The task: find the biaxial strain in the (0001) plane at which the mean nearest-neighbour distance of Li3LaBi2 (P-3m1) comes to 2.9739 Å, within 0.0050 Å. The runs use PET-OMat-S in UPET 0.3.1. Each run must use one of the listed settings. These are -2, -1, 0, +1 and +2 %.

The first run, at 0 %, gives 2.9499 Å. Here the result is too low. It is known that stretching a crystal usually moves its atoms apart. Following this, we try +1 %. It yields 2.9731 Å. This is within the tolerance. The search ends.